We want to find the biaxial strain in the (0001) plane that brings the minimum direct gap of W2TeSe2S (P3m1) to 0.511 eV, give or take 0.010 eV, using HLE17 in VASP. We took structures that had already been relaxed with HSE06+D3. Runs can be done at -0.8, 0, +0.8 and +1.6 %, but not at any setting in between or beyond.

At 0 %, the first result is 0.603 eV. Since the result is too high and the direction is not yet known, we make a second run at -0.8 %. The result is 0.711 eV. A straight line through the last two runs reaches the target at about +0.68 %. The nearest available setting is +0.8 %, which gives 0.507 eV. This result is close enough, so no further runs are needed.